### A screen of crystals of space group Cm by minimum direct gap

Among 10 crystals of space group Cm, the search looks for one with a minimum direct gap of 0.82 eV (within 0.06 eV). Each candidate is calculated separately with PBEsol in VASP. The geometries were not relaxed with the method used for the values here, but with r2SCAN.

Each candidate's mean atomic mass was available from the start and is listed below.

```
candidate,mean atomic mass (u)
Ga5InP6,54
ScAlGa4N6,36
Hf2Si2SO7,46
Cd4Te3Se,114
Al5InP6,36
B4PN3,15
Sc3AlGa2N6,32
Al6SbAs3P2,48
Al3Ga4As7,63
Zn5HgSe2S4,68
```

Within crystals of space group Cm, previous results show an opposite trend between the two properties: as the mean atomic mass increases, the minimum direct gap mostly decreases. The next candidate is chosen with this in mind.

The first candidate is Sc3AlGa2N6, and its minimum direct gap comes out as 2.13 eV. The last result is too high, so a crystal with a higher mean atomic mass is next: Zn5HgSe2S4, whose mean atomic mass is 68 u. It gives 0.80 eV. This crystal meets the target of 0.82 eV, which ends the search.